Tuning the strain normal to the plane of ZrNiSn (half-Heusler) by biaxial strain in the (001) plane

At what biaxial strain in the (001) plane would the strain normal to the plane of ZrNiSn (half-Heusler) reach 1.11 %, within 0.10 %? Calculations with PET-MAD-S 1.6 in UPET 0.3.1 were used to find out. Only a fixed set of settings was available for the simulations: -2, -1, +1 and +2 %.

The first run, at +2 %, gave −1.02 %.

With the current value too low, the search drew on a basic fact: a crystal that is stretched in a plane usually gets thinner across it. Following it, the next run was made at −1 % and gave 0.55 %.

A straight line through the last two runs reached the target at about −2.1 %. The nearest available setting was −2 %, which gave 1.13 %.

This result fell within the tolerance, so no further runs were needed. In all, the search took three runs.

All of these runs are collected in the following table, in the order they were carried out.

| strain (%) | normal strain (%) |
|---|---|
| 2 | −1.02 |
| −1 | 0.55 |
| −2 | 1.13 |